## Picking out one of the arsenic-doped crystals by its change in volume per atom

Among 10 arsenic-doped crystals, I looked for one with a change in volume per atom of 2.480 % (within 0.200 %), calculating the candidates one after another with r2SCAN in the unnamed code.

Here are the values of distance to the site's neighbours for the candidates, all from earlier calculations:

| candidate | crystal structure | defect | mean distance to neighbours (Å) |
|---|---|---|---|
| FeSi | CsCl type | As-doped, cell of 32 atoms | 2.39 |
| Bi | R-3m | As-doped, cell of 32 atoms | 3.24 |
| Li2Se | antifluorite | As-doped, cell of 48 atoms | 2.61 |
| Ti3CN2 | C2/m | As-doped, cell of 36 atoms | 2.36 |
| TiSiC2 | R3m | As-doped, cell of 48 atoms | 2.40 |
| Cd5HgS6 | P3m1 | As-doped, cell of 36 atoms | 2.59 |
| TlAgTe | Pnma | As-doped, cell of 24 atoms | 2.62 |
| Ge3Sn5 | P-43m | As-doped, cell of 32 atoms | 2.74 |
| LaAlO3 | R-3c | As-doped, cell of 40 atoms | 2.07 |
| Cd3SeS2 | Imm2 | As-doped, cell of 30 atoms | 2.59 |

Earlier results for arsenic-doped crystals show that those with a larger distance to the site's neighbours mostly have a smaller change in volume per atom, which helps guide the choice of the next candidate.

First up is As-doped LaAlO3, with a result of 3.586 %.

As the result lies above the target, the search continues with As-doped Ti3CN2, where the distance to the site's neighbours is larger at 2.36 Å, and obtains 4.250 %.

The result for As-doped Ti3CN2 moved away from the target, against the rule of thumb, so the distance to the site's neighbours is evidently not all that matters. The search continues regardless. As the result lies above the target, the search continues with As-doped TlAgTe, where the distance to the site's neighbours is larger at 2.62 Å, and obtains -1.886 %.

The last two results, joined by a straight line, suggest a distance to the site's neighbours of about 2.44 Å. That makes As-doped TiSiC2 the next choice, with 2.40 Å, and it returns 2.489 %.

This is the one we were after, which ends the search after four runs.